Objective: an electron affinity of 3.57 eV ± 0.07 eV among 13 films that contain aluminium. Method: LAK in VASP 6.6.1, one candidate per run. Structures used here come from an earlier relaxation with PBE. Table of band gaps for all candidates, taken from earlier calculations:

```
candidate          crystal structure                     film  band gap (eV)
Sc3Al2N5(001)                      –  11 Å, Al at the surface          0.860
AlGaO3(100)                     C2/m                   17.7 Å          3.848
Al3As2P(010)                    Imm2                    6.0 Å          0.872
Al2SbP(11-20)                    R3m                   16.6 Å          0.912
AlB3N4(11-20)                   P3m1                    6.8 Å          2.634
Sc2AlN3(001)                    Immm                    9.2 Å          1.217
Al2SbAs(11-20)                   R3m                    8.5 Å          1.353
GaAlN2(11-20)                   P3m1                    9.5 Å          2.783
AlInP2(11-20)                    R3m                    4.1 Å          2.555
Al2InP3(010)                       –   12 Å, P at the surface          1.720
AlGaInP3(010)                     Cm                    8.0 Å          1.973
Al2GaSb2As(11-20)               P3m1                    6.4 Å          0.474
TaAlO4(110)                     C2/m                    3.6 Å          4.727
```

Earlier results for films that contain aluminium show that those with a larger band gap mostly have a smaller electron affinity. This guides the choice of candidates.

1. Run 1: Al2InP3(010), 4.23 eV.
2. This is too high, so a crystal with a larger band gap is next: GaAlN2(11-20), with 2.783 eV. It gives 3.30 eV.
3. A straight line through the two latest points meets the target near a band gap of 2.474 eV, so AlInP2(11-20) (2.555 eV) is chosen. Result: 3.54 eV.

That matches the target of 3.57 eV, so this crystal is the one sought. The search is complete after three runs.